Search over the pressure for a desired maximum zone-centre phonon frequency without LO shift of TiNbC2 (P4/mmm)

The target is a maximum zone-centre phonon frequency without LO shift of 572 cm⁻¹ for TiNbC2 (P4/mmm), to within 1 cm⁻¹. Runs with MACE-MPA-0 in MACE 0.3.16 at different values of the pressure are used to locate it. We were able to run the calculations at 0, 1.5, 3 and 4.5 GPa, and at no other settings.

A first calculation at 0 GPa gives a value of 566 cm⁻¹. The starting setting was at one end of the range, and the value it produced is too low. This leaves only settings on one side to try. We therefore continue with 1.5 GPa, which yields 573 cm⁻¹. This is within the tolerance of the target, so the search ends here. An interpolation between the calculated points places the exact value of 572 cm⁻¹ near 1.29 GPa.